Among 9 films with (11-20) faces, we look for a surface energy of 2.14 J/m², within 0.08 J/m², by computing one candidate at a time with MACE-MPA-0 in MACE 0.3.16. The following table collects the mean nearest-neighbour distance of each candidate as obtained in earlier calculations.

\begin{tabular}{lrrr}
\hline
candidate & crystal structure & film & mean nearest-neighbour distance (Å) \\
\hline
Cd2AsCl(11-20) & P3m1 & 6.7 Å & 2.602 \\
MnFeTe2(11-20) & P-3m1 & 8.3 Å & 2.653 \\
NiPt(11-20) & R-3m & 5.4 Å & 2.538 \\
TaFeN2(11-20) & P-6m2 & 4.4 Å & 1.986 \\
IrRu(11-20) & WC type & 9.6 Å & 2.637 \\
Pb3Se2S(11-20) & P-3m1 & 4.3 Å & 2.791 \\
EuAl2GaAs(11-20) & P3m1 & 6.3 Å & 2.659 \\
GaAlN2(11-20) & R-3m & 4.4 Å & 2.020 \\
LaBiS3(11-20) & P3m1 & 9.2 Å & 2.683 \\
\hline
\end{tabular}

The choice of candidates follows a trend seen in earlier results for films with (11-20) faces. In these, a larger mean nearest-neighbour distance usually comes with a lower surface energy.

We start with NiPt(11-20) and obtain a surface energy of 1.99 J/m².

A smaller mean nearest-neighbour distance should raise the result, so we calculate GaAlN2(11-20), with 2.020 Å, and find 2.09 J/m².

This crystal fulfils the criterion, which concludes the search.